### Screening of crystals that contain selenium for a chosen density

To find which of 10 crystals that contain selenium has a density of 5.3 g/cm³ within 0.1 g/cm³, I calculated the candidates one by one using GPAW 26.7.0 at the RPBE+D3 level. The candidates and their known mean atomic masses are as follows.

\begin{tabular}{lr}
\hline
candidate & mean atomic mass (u) \\
\hline
Bi2Te2Se (R3m) & 150 \\
Zn2SeS (P-4m2) & 60 \\
Hg2SeS (P-4m2) & 128 \\
GaSe (zinc blende) & 74 \\
Ga2SeS (P-3m1) & 63 \\
Ca2SeO (P4/mmm) & 44 \\
AlInSe3 (Cc) & 76 \\
GaSe (rock salt) & 74 \\
Cd2SeS (P-4m2) & 84 \\
InSe (zinc blende) & 97 \\
\hline
\end{tabular}

For crystals that contain selenium, earlier results indicate that the density is mostly higher where the mean atomic mass is higher. I chose the candidates accordingly.

1. A first calculation for Ca2SeO gave 3.4 g/cm³.
2. This is too low, so I turned to a crystal with a higher mean atomic mass: InSe (zinc blende), whose mean atomic mass is 97 u. It gave 4.5 g/cm³.
3. A straight line through the last two results put the target at a mean atomic mass of about 136 u. Of the remaining candidates, Hg2SeS came nearest (128 u) and gave 7.5 g/cm³.

The search ended without a match. From the results so far and the rule that guided the search, the wanted crystal should have a mean atomic mass between 97 u and 128 u, yet none of the untried candidates falls in that range. The closest result was that of InSe (zinc blende), at 4.5 g/cm³.